For MgGeN2 (P3m1), we look for the biaxial strain in the (0001) plane at which the strain normal to the plane equals 0.507 % within 0.100 %. Each run uses PBEsol in VASP 6.6.1. The setting must come from the list -2, -1, +1 and +2 %, as these are the only values at which a run is possible.

We begin at -2 % and obtain 0.953 %. So far the value is too high. Given that a crystal that is stretched in a plane usually gets thinner across it, the search turns to +1 %, where the calculation yields -0.487 %. A straight line through the last two runs reaches the target at about -1.1 %. The nearest available setting is -1 %, and it gives 0.481 %. With this value inside the tolerance, the search stops. It takes three runs in all.